Target minimum direct gap for Cs2PNO6 (Pm): scan of biaxial strain in the (100) plane

Which biaxial strain in the (100) plane gives Cs2PNO6 (Pm) a minimum direct gap of 5.829 eV within 0.004 eV? Runs with PBE0@PBE in GPAW answer this. Before these calculations, all structures were relaxed with PBEsol. The available settings are limited to -2, -1, 0, +1 and +2 %.

Run 1 at -1 %: 5.895 eV. The value is too high, and the direction is not yet known. A second run at +1 % gives 5.850 eV.

A straight line through the last two runs reaches the target at about +1.9 %. The nearest available setting, +2 %, gives 5.828 eV. That matches 5.829 eV within tolerance, and the search stops here, after three runs.